**Tuning the minimum direct gap of Si3N4 (P6_3/m) by strain along [0001] under uniaxial stress**

At which strain along [0001] under uniaxial stress does the minimum direct gap of Si3N4 (P6_3/m) reach 4.666 eV, within 0.020 eV? LDA calculations in CP2K answer this. Before the property calculations, each structure was relaxed with PBEsol. The available settings are -2.4, -1.6, -0.8 and 0 %, and no others.

The run at 0 % comes first and returns 4.315 eV.
Since the first run, at an extreme setting, came out too low, the search can only move in one direction. -1.6 % is next and yields 4.556 eV.
From a straight line through the last two points, the target lies at about -2.33 %. At -2.4 %, the nearest available setting, the run gives 4.673 eV.
The result is close enough to 4.666 eV, and the search ends here.